The goal here is to find, among 10 crystals of three elements, one with an effective electron mass of 0.358 mₑ, within 0.010 mₑ. Candidates were calculated one after another with PBE in CP2K. Be aware that the structures were not relaxed with the same method. The relaxation was done earlier with PBEsol.

Below, each candidate is listed with its band gap as found in earlier calculations.

\begin{tabular}{lrr}
\hline
candidate & structure & band gap (eV) \\
\hline
Ca2TeO5 & C2/c & 2.495 \\
AlInO3 & R-3c & 2.167 \\
Lu3AlO6 & R-3 & 4.489 \\
Mg4Ga2O7 & P6\_3/mmc & 2.524 \\
Sr3CaS4 & Pm-3m & 2.335 \\
In2Ge2O7 & C2/m & 1.998 \\
GaIn2P3 & Cm & 0.799 \\
Na3ClF2 & C2/c & 5.046 \\
BPSe4 & I-4 & 0.954 \\
Ba4As2O & I4/mmm & 0.674 \\
\hline
\end{tabular}

Earlier data on crystals of three elements point the way here. Those with a larger band gap mostly show a larger effective electron mass.

1. Starting with Sr3CaS4, the calculated effective electron mass is 0.396 mₑ.
2. The result lies above the target. We therefore moved to a smaller band gap and tried In2Ge2O7 (1.998 eV), which gives 0.238 mₑ.
3. Drawing a straight line through the two most recent results gives a band gap of roughly 2.254 eV. Among those left, AlInO3 (2.167 eV) is nearest, and its result is 0.282 mₑ.

Result: none. Judging by the results so far and the search rule, the band gap of the wanted crystal should be between 2.167 eV and 2.335 eV. No candidate left to try has a band gap in that range. The best result, 0.396 mₑ, belongs to Sr3CaS4.